## Finding a crystal with a set formation energy among crystals of space group Pmmm

The question was which of 16 crystals of space group Pmmm has a formation energy of -1.8054 eV/atom, within 0.0700 eV/atom. We calculated the formation energy for one candidate at a time with PBE in Quantum ESPRESSO.

The table below lists the mean nearest-neighbour distance of each candidate, taken from earlier calculations.

| candidate | mean nearest-neighbour distance (Å) |
|---|---|
| Ti4Al7Pt | 2.769 |
| FeNiPdPt | 2.659 |
| NbV2MoO8 | 1.977 |
| Ba2LaCu3O7 | 2.124 |
| MnCoNiPt | 2.615 |
| TaCoRhIr | 2.699 |
| MnFeCo5Pt | 2.491 |
| Sc2AlInN4 | 2.169 |
| NiIr3Si8 | 2.414 |
| MnCoNi5Pt | 2.530 |
| HfAlB4 | 1.983 |
| Ni3Cu | 2.479 |
| TiTa3C4 | 2.209 |
| Sc3AlN4 | 2.173 |
| MnCoNiRu | 2.542 |
| MnFe2Ni | 2.475 |

We used a trend from earlier results for crystals of space group Pmmm: those with a larger mean nearest-neighbour distance mostly have a higher formation energy. First calculated was MnFeCo5Pt, with a formation energy of -0.0090 eV/atom. This was too high, so a crystal with a smaller mean nearest-neighbour distance came next: NbV2MoO8, whose mean nearest-neighbour distance is 1.977 Å. It gave -2.2538 eV/atom. A straight line through the last two results put the target at a mean nearest-neighbour distance of about 2.080 Å. The nearest remaining candidate was Ba2LaCu3O7 (2.124 Å), which gave -1.7862 eV/atom. It was within the tolerance, so this crystal was the one sought and the search stopped.